The question here is which of 15 crystals that contain hafnium has an effective hole mass of 1.84 mₑ, within 0.06 mₑ. The effective hole mass is calculated one candidate at a time with optB88-vdW in CP2K. Earlier calculations provide the band gap for every candidate, as summarised below.

\begin{tabular}{lr}
\hline
candidate & band gap (eV) \\
\hline
HfO2 (I4\_1/amd) & 4.541 \\
HfSn2Se3S3 (Cm) & 0.309 \\
Hf3Se5S (R3) & 0.668 \\
HfTiS4 (P-3m1) & 0.327 \\
HfPtSe2S2 (Pm) & 0.591 \\
HfGeN2 (R-3m) & 0.549 \\
Hf4TeSe7 (Cm) & 0.348 \\
Hf2SnS6 (C2/m) & 0.532 \\
HfSnO4 (I4\_1/a) & 3.055 \\
HfSnO3 (R-3) & 2.486 \\
HfNF (Pmn2\_1) & 2.800 \\
Hf2CN4 (P-3m1) & 2.548 \\
HfSeS (C2/m) & 0.671 \\
ZrHf2S6 (P-3m1) & 0.885 \\
ZrHfS4 (C2/m) & 0.829 \\
\hline
\end{tabular}

For crystals that contain hafnium, previous results indicate that the effective hole mass is mostly larger where the band gap is larger. This trend is used to choose candidates.

The search begins with HfPtSe2S2. Its calculated effective hole mass is 0.84 mₑ.

The result lies below the target. We therefore move to a larger band gap and calculate HfNF (2.800 eV), which yields 0.86 mₑ.

That is below the target, so we choose HfO2, whose band gap of 4.541 eV is larger. It gives 1.80 mₑ.

The search is complete after three runs, with this crystal as the result.